The question is at which thickness of a film with (010) faces the surface energy of FeB (Pnma) reaches 1.668 J/m². A tolerance of 0.004 J/m² is allowed. Calculations with CHGNet 0.3.0 in the chgnet package answer it. We can run the calculation at 4.4, 5.9, 7.4 and 8.8 Å, and at no other setting.

The search begins at 5.9 Å. This gives 1.685 J/m². Too high. A single run cannot show the direction. The next run is at 8.8 Å. It yields 1.659 J/m². The results at 5.9 Å and 8.8 Å bracket the target. We try 7.4 Å, which lies in between. The value is 1.670 J/m². This matches the target of 1.668 J/m² within the tolerance. The search ends after three runs.